Here we're looking for the strain along [100] under uniaxial stress that gives Ta2O5 (C2/c) a band gap of 3.421 eV, within 0.009 eV. The calculations are done with r2SCAN in VASP. The runs are limited to 0, +0.75, +1.5 and +2.25 %, with nothing in between.

The first run, at +0.75 %, gives 3.546 eV. We're over the target. To see which way things go, we try +2.25 %, and that gives 3.424 eV. We can stop here. At +2.25 % the value is 3.424 eV, which meets the target of 3.421 eV, after two runs.